### Picking a crystal by its mean nearest-neighbour distance from crystals of space group R3m

The question is which of 12 crystals of space group R3m has a mean nearest-neighbour distance of 2.617 Å, to within 0.020 Å. To answer it, we calculate the mean nearest-neighbour distance candidate by candidate, using PBEsol in GPAW. Before we start, the table shows the known mean atomic mass of every candidate.

```
candidate   mean atomic mass (u)
Ti7VC4                     36.17
AgAuBr2                   116.16
TlAgSe2                   117.55
Cd2PCl                     72.81
BiSbTe2S                  123.60
CdSiAs2                    72.58
GeSnPbC                   102.64
AuSbSe2                   119.17
Al3InSb3As                 79.50
SiPb2C                    113.62
SrZnGaPt                  104.45
Cs2GeSnI6                 121.86
```

To choose well, we use what earlier results show for crystals of space group R3m, namely that a higher mean atomic mass mostly comes with a larger mean nearest-neighbour distance.

First we calculate SiPb2C and get a mean nearest-neighbour distance of 2.393 Å. The value is below the target. We move to a higher mean atomic mass and pick BiSbTe2S, with 123.60 u, which gives 2.933 Å. A linear estimate based on the last two results points to a mean atomic mass of about 117.76 u. We pick TlAgSe2, whose mean atomic mass of 117.55 u is nearest among the remaining crystals, and get 2.598 Å. That is the crystal we wanted. The search ends here.